### Dependence of the mean nearest-neighbour distance of ZrTiPb2O6 (P4/mmm) on pressure

The task is to locate the pressure for which the mean nearest-neighbour distance of ZrTiPb2O6 (P4/mmm) equals 2.1241 Å, with a tolerance of 0.0010 Å. All runs use r2SCAN+rVV10 in the unnamed code. Because the runs were restricted to 0, 2.5, 5 and 7.5 GPa, intermediate settings are not considered here.

Starting at 2.5 GPa, the calculation returns 2.1408 Å. As the result is too high and pressure usually brings the atoms closer together, the search moves to 7.5 GPa. That run gives 2.1236 Å. In total two runs were needed, as this result falls within the tolerance. An interpolation between the calculated points places exactly 2.1241 Å at about 7.35 GPa.